The mean nearest-neighbour distance of LiCu2P2 (I4/mmm) as a function of strain along [001] under uniaxial stress

Using PBE in Quantum ESPRESSO, I searched for the strain along [001] under uniaxial stress that brings the mean nearest-neighbour distance of LiCu2P2 (I4/mmm) to 2.4005 Å, within 0.0008 Å. The settings are limited to -1.2, 0, +1.2 and +2.4 %, so any run has to use one of them.

The first run, at +1.2 %, gave 2.3953 Å.

The value so far is too low. Since stretching a crystal usually moves its atoms apart, I moved to +2.4 %, which gave 2.4006 Å.

Since this lies within the tolerance, no further runs were needed. The search took two runs in total.